At which biaxial strain in the (10-10) plane does Ta2NbN3 (P-6) reach an in-plane stress of -4.852 GPa, within 0.700 GPa? I worked this out with PBEsol calculations in VASP. Keep in mind that the calculations can only be done at -1, -0.5, +0.5 and +1 %.

At -1 %, the first result was -6.508 GPa. With the current value too low, and given that more stretching needs more tensile stress, the sensible next step was -0.5 %. It produced -3.202 GPa. Neither of the adjacent settings -1 % and -0.5 % gets within the tolerance, although -4.852 GPa lies between what they give. The best of them is -0.5 %, with -3.202 GPa. By linear interpolation the target would be reached at about -0.75 %, which is not one of the available settings.